## The biaxial strain in the (0001) plane that gives NbSeS (R3m) a chosen Fermi velocity

The target is a Fermi velocity of 2.40 ×10⁵ m/s for NbSeS (R3m), within 0.01 ×10⁵ m/s. The setting to vary is biaxial strain in the (0001) plane. Each run uses r2SCAN in VASP. Before these calculations, the structures were relaxed. The method for that step was PBE+D3(BJ). The settings at which a calculation may be performed are restricted to -1.6, -0.8, 0, +0.8 and +1.6 %.

A first calculation at 0 % gives 2.38 ×10⁵ m/s. Too low so far. One point cannot show the trend. The next run is at +0.8 %, and it gives 2.30 ×10⁵ m/s. The last step went the wrong way. So the next run is on the other side, at −1.6 %. It gives 2.49 ×10⁵ m/s. Draw a straight line through the last two results. It meets the target near −0.46 %. The closest setting is −0.8 %, which gives 2.44 ×10⁵ m/s. No setting meets the target of 2.40 ×10⁵ m/s. The target lies between the results for −0.8 % and 0 %. These two settings are neighbours. Neither result is within the tolerance. The closest is 0 %, at 2.38 ×10⁵ m/s. A straight line between the two results reaches 2.40 ×10⁵ m/s at about −0.27 %.